Which of 9 crystals of space group P-42m has a shear modulus of 31 GPa, within 1 GPa? Candidates are calculated one by one with LDA in CP2K.

Earlier calculations supply formation energy for all candidates, listed below.

| candidate | formation energy (eV/atom) |
|---|---|
| Al4SbAsP2 | -0.4433 |
| ZnAl2Te4 | -0.4553 |
| In4SbAsP2 | -0.1556 |
| Si5GeSn2 | 0.1119 |
| CaCdHg6S8 | -0.5320 |
| In4SbAs2P | -0.1609 |
| Al4Bi2SbAs | -0.1380 |
| Ga4SbAsP2 | -0.2825 |
| Al2HgTe4 | -0.3765 |

For crystals of space group P-42m, a higher formation energy has mostly gone with a higher shear modulus in earlier results. That trend steers the selection. First candidate: Al2HgTe4. Shear modulus: 18 GPa. Result too low. Next candidate In4SbAs2P, formation energy -0.1609 eV/atom, higher than before. Result 26 GPa. The result is below target, so Al4Bi2SbAs, with a higher formation energy of -0.1380 eV/atom, is next. It gives 31 GPa. This crystal is the one the search was looking for.